### Tuning the band gap of Cs2CdSnI6 (P4/m) by biaxial strain in the (100) plane

This page records a search for the biaxial strain in the (100) plane that brings the band gap of Cs2CdSnI6 (P4/m) to 1.11 eV (tolerance 0.01 eV), using HSE06@PBE as implemented in GPAW. Before these calculations, all structures were relaxed with PBE. Only the following settings can be computed: -0.75, 0, +0.75 and +1.5 %.

At 0 %, the initial calculation yields 1.16 eV. A second run at -0.75 % is needed to find the direction, since the value so far is too high. It returns 1.11 eV. The tolerance is satisfied with this run, which concludes the search after two runs.